**Identification of a crystal with a given maximum zone-centre phonon frequency without LO shift among crystals that contain zinc**

Among 12 crystals that contain zinc, one is sought whose maximum zone-centre phonon frequency without LO shift equals 773 cm⁻¹ to within 20 cm⁻¹. Candidates are calculated in turn with HSE06, using VASP 6.6.1. The mean nearest-neighbour distance of each candidate, known from earlier calculations, is listed in the table below.

| candidate | structure | mean nearest-neighbour distance (Å) |
|---|---|---|
| CsZnAs | P-6m2 | 2.9234 |
| ZnSnP2 | I-42d | 2.4266 |
| ZnTe | wurtzite | 2.6586 |
| ZnGeN2 | R-3m | 2.0703 |
| CsZnSb | P-6m2 | 3.1108 |
| ZnSe | zinc blende | 2.4672 |
| ZnSiN2 | R-3m | 1.9806 |
| MgZnS2 | P-4m2 | 2.3825 |
| CsZnP | P-6m2 | 2.8433 |
| ZnO | wurtzite | 1.9826 |
| HfZnN2 | R-3m | 2.2067 |
| ZnTe | P6_422 | 2.6959 |

For crystals that contain zinc, previous results indicate that the maximum zone-centre phonon frequency without LO shift is mostly lower where the mean nearest-neighbour distance is larger. The choice of the next candidate is based on this trend. For ZnTe (P6_422), the first candidate, the calculation yields 193 cm⁻¹. This is too low, so a crystal with a smaller mean nearest-neighbour distance is taken next: ZnSiN2, whose mean nearest-neighbour distance is 1.9806 Å. It gives 770 cm⁻¹. This crystal therefore meets the requirement, and the search ends.